### Finding the biaxial strain in the (110) plane that gives GaIn3Te4 (I422) the wanted mean nearest-neighbour distance

This page tracks a search: what biaxial strain in the (110) plane brings the mean nearest-neighbour distance of GaIn3Te4 (I422) to 3.0328 Å, to within 0.0030 Å? The calculations use r2SCAN in VASP. The workflow accepts only -3, -1.5, 0, +1.5 and +3 % as settings, so the answer has to come from this list.

At -1.5 %, the first calculation yields 2.9994 Å. So far the result is too low. We know that stretching a crystal usually moves its atoms apart, so the next run uses +1.5 % and gives 3.0243 Å. From the last two runs, a linear estimate gives about +2.5 %. The nearest setting we can use is +3 %, and it gives 3.0308 Å. That is close enough to the target of 3.0328 Å, and the search ends.